The aim is an interlayer binding energy of 0.60 J/m² (within 0.02 J/m²) among 14 sheets that contain sulfur. PBE+D3(BJ) calculations in VASP treat one candidate at a time. The table below lists the layer spacing of each candidate, known from earlier calculations.

```
candidate                           form  layer spacing (Å)
GaSbSe2S          turned 180°, Se over S             9.8671
PtSeS             turned 180°, Se over S             6.1255
GeSeS             turned 180°, S over Ge             5.8292
Bi2S3                 parallel, S over S            10.1260
ZrS2                  parallel, S over S             6.2766
In2SeS     turned 180°, Se over a hollow             8.1431
Pt2TeS            turned 180°, S over Te             6.7104
Ga2SeS               parallel, Se over S             8.4710
BeSiCS                parallel, S over S             6.0581
WTeS              turned 180°, S over Te             7.0651
VS2          parallel, S over a deeper S             5.6337
SiSeS            turned 180°, Se over Si             5.9399
BiSbS3                parallel, S over S            10.0584
TaSeS               parallel, Se over Ta             6.1507
```

Among sheets that contain sulfur, a larger layer spacing has mostly gone with a lower interlayer binding energy in earlier results. The choice of candidates follows this trend.

First in line is BeSiCS, with an interlayer binding energy of 0.39 J/m². Next is VS2, whose layer spacing of 5.6337 Å is smaller. Its result is 0.60 J/m². This crystal is the one sought, and the search ends after two runs.